I wanted to find the share of P replaced by N at which TaNbP2 (C2) has a mean nearest-neighbour distance of 2.2882 Å, give or take 0.0200 Å, and used PET-OMat-S in UPET to get there. Keep in mind that I can only compute at 0, 33.3, 66.7, 83.3 and 100 %.

I started at 100 % and got 2.2210 Å. A run at one limit of the range gave a value that is too low. The search can only move inward from there. Next comes 66.7 %, with a result of 2.2752 Å. That is within the tolerance, so I stopped there.